# On the biaxial strain in the (001) plane required for a chosen mean nearest-neighbour distance in TiN (rock salt)

This study identifies, by calculation, the biaxial strain in the (001) plane required for the mean nearest-neighbour distance of TiN (rock salt) to equal 2.065 Å within 0.005 Å. All runs use GFN1-xTB as implemented in tblite 0.8.0. Runs are available exclusively at -4.5, -3, -1.5 and 0 %, and no intermediate settings were examined.

A first run is performed at −3 % and gives 2.032 Å. The present value is too low. Because stretching a crystal usually moves its atoms apart, the appropriate next setting is −1.5 %, and this yields 2.063 Å. As this matches 2.065 Å within the tolerance, the procedure is complete after two runs.